## Tuning the minimum optical phonon frequency of CS2 (rutile) by pressure

Goal: find the pressure at which the minimum optical phonon frequency of CS2 (rutile) reaches 64.1 cm⁻¹, within 3.0 cm⁻¹. Calculated with HSE06+D3 in VASP 6.6.1. We can compute at 0, 1.5, 3 and 4.5 GPa and at no other settings.

First run at 0 GPa: 37.2 cm⁻¹. The first run used the setting at one end of the range. Its value was too low. Only settings on one side are left, so 1.5 GPa is next. It gives 58.6 cm⁻¹. Closer, still short. Further to 4.5 GPa. Result: 82.7 cm⁻¹. Bracketed between 1.5 GPa and 4.5 GPa. At 3 GPa: 73.5 cm⁻¹. None of the settings gives a result within the tolerance. The target, 64.1 cm⁻¹, lies between the results of the neighbours 1.5 GPa and 3 GPa. 1.5 GPa is nearest, with 58.6 cm⁻¹. A straight line between them gives about 2.1 GPa at the target.